The question is which of 10 films with (11-20) faces has a density of states near the Fermi level of 0.38 states/eV per atom, within 0.02 states/eV per atom. I calculate the density of states near the Fermi level for one candidate at a time with PBEsol in the unnamed code. The table below lists the mean nearest-neighbour distance of each candidate, taken from earlier calculations.

```
candidate	crystal structure	film	mean nearest-neighbour distance (Å)
Ti2SeS(11-20)	P-6m2	6.6 Å	2.38
TiSe(11-20)	NiAs type	8.4 Å	2.49
PtBi(11-20)	NiAs type	8.7 Å	2.74
Si3GeSnC3(11-20)	R3m	5.0 Å	1.93
TiNiSi4(11-20)	R-3m	7.3 Å	2.32
Ti3V10Mo2C10(11-20)	–	7 Å, Mo at the surface	1.98
W2Mo5B14(11-20)	–	11 Å, W at the surface	1.94
ThPb(11-20)	–	9 Å, Pb at the surface	3.32
Si2GeC(11-20)	P3m1	5.1 Å	1.99
Ta2BP(11-20)	R-3m	10.0 Å	2.28
```

Guide for the search: among films with (11-20) faces, earlier results show that a larger mean nearest-neighbour distance mostly comes with a higher density of states near the Fermi level.

The first candidate is Si3GeSnC3(11-20), which gives 0.28 states/eV per atom. The value is below the target. I move to Ta2BP(11-20), whose mean nearest-neighbour distance is larger (2.28 Å), and obtain 0.38 states/eV per atom. This crystal is the one I was looking for, so the search ends here.